Picking out a crystal of wanted ionisation energy from films that contain oxygen

We search 12 films that contain oxygen for one with an ionisation energy of 7.2 eV, within 0.1 eV, computing candidates one by one with r2SCAN in VASP.

The table below lists the mean nearest-neighbour distance for each candidate, as known from earlier calculations.

| candidate | crystal structure | film | mean nearest-neighbour distance (Å) |
|---|---|---|---|
| NaLaO2(11-20) | R-3m | 7.2 Å | 2.268 |
| MgGeO3(001) | Pnma | 7.4 Å | 1.896 |
| TaNbO5(010) | P2_1/m | 5.7 Å | 1.869 |
| YNbO4(010) | Imm2 | 9.9 Å | 1.938 |
| HfO2(010) | Pca2_1 | 10.0 Å | 2.046 |
| HfMoO5(010) | Cm | 9.6 Å | 1.855 |
| MgZnO2(11-20) | R3m | 4.9 Å | 1.887 |
| MgO(001) | rock salt | 12.5 Å | 2.092 |
| LiBO2(010) | P2_1/c | 6.6 Å | 1.480 |
| LuYO3(11-20) | P3m1 | 5.5 Å | 2.130 |
| SnSiO4(100) | P-42_1m | 9.1 Å | 1.751 |
| GeO2(100) | Pbcn | 6.5 Å | 1.823 |

The choice is guided by earlier results for films that contain oxygen: where the mean nearest-neighbour distance is larger, the ionisation energy is mostly lower.

A first run on MgO(001) yields 5.4 eV. Too low. Moving to a smaller mean nearest-neighbour distance, we try HfMoO5(010) (1.855 Å) and get 7.2 eV. This crystal is the one sought, so the search ends after two runs.